For CdH2O2 (P-3m1), the minimum direct gap should reach 1.971 eV, give or take 0.004 eV. The setting varied is the biaxial strain in the (0001) plane, and each run uses PBEsol+D3(BJ) in GPAW. Each crystal structure had first been relaxed with PBE+D3(BJ), and these calculations build on that. Runs are available only at the following settings: -1, 0, +1 and +2 %.

At 0 %, the starting point, the result is 1.946 eV. Since the result lies below the target and one run says nothing about the trend, a second run is made at +1 %. It yields 1.919 eV. Drawing a straight line through the last two results puts the target near −0.9 %. The closest setting on offer is −1 %, and it gives 1.972 eV. That is within the tolerance of the target, so the search ends after three runs in total.

For reference, here are all the runs described above, in the order they were carried out.

| strain (%) | minimum direct gap (eV) |
|---|---|
| 0 | 1.946 |
| 1 | 1.919 |
| −1 | 1.972 |